The question addressed here is which thickness of a hydrogen-capped film with (110) faces yields a band gap of 1.674 eV for SiC (zinc blende), within 0.040 eV. It is answered by PBE calculations in ABINIT 10.8.3. Runs can be carried out at 6.2, 9.3, 12.4 and 15.5 Å and at no other settings.

The first calculation, at 6.2 Å, gives 2.462 eV.

With the first run placed at the extreme setting and its value too high, all remaining candidates lay on one side. Of these, 12.4 Å was calculated next and yielded 1.825 eV.

The target has not yet been reached in the direction taken, and the search is continued at 15.5 Å, where 1.691 eV is obtained.

The result therefore agrees with the target of 1.674 eV within the tolerance, so no further runs were made. In total, three runs were required.